The density of 15 crystals that contain scandium is computed candidate by candidate at the LDA level in CP2K 2026.2 until a value of 3.75 g/cm³ within 0.09 g/cm³ is obtained.

The candidates are listed below together with their known mean atomic masses.

\begin{tabular}{lrr}
\hline
candidate & structure & mean atomic mass (u) \\
\hline
La2Sc2Si3 & P-6m2 & 64.6 \\
Sc2GaInO6 & R-3 & 37.0 \\
Sc5AlN6 & P31m & 28.0 \\
ScGaN2 & P-4m2 & 35.7 \\
ScAl2In2N5 & R3m & 39.9 \\
YSc2N3 & C2/m & 36.8 \\
ScN & P6\_3/mmc & 29.5 \\
ScAl3N4 & Amm2 & 22.7 \\
Sc3NO3 & R-3m & 28.1 \\
Sc2Al2GaN5 & R3m & 28.4 \\
YSc4N5 & I4/m & 33.9 \\
Sc2GaInN4 & Cmmm & 41.3 \\
Sc4Sb3AsTe4Se8 & R3m & 88.1 \\
Sc6TlSnB2 & Fm-3m & 61.4 \\
YSc2InN4 & C2/m & 43.7 \\
\hline
\end{tabular}

The choice of candidates is guided by earlier results for crystals that contain scandium, in which those with a higher mean atomic mass mostly show a higher density.

1. YSc2InN4 is calculated first and gives 6.04 g/cm³.
2. A lower mean atomic mass is sought next because the value is too high, and ScAl3N4, with a mean atomic mass of 22.7 u, gives 3.29 g/cm³.
3. A straight line through the last two results places the target at a mean atomic mass of about 26.2 u. Of the remaining candidates, Sc5AlN6 (28.0 u) lies closest and gives 3.77 g/cm³.

The target of 3.75 g/cm³ is thus met by this crystal, and no further candidates were examined.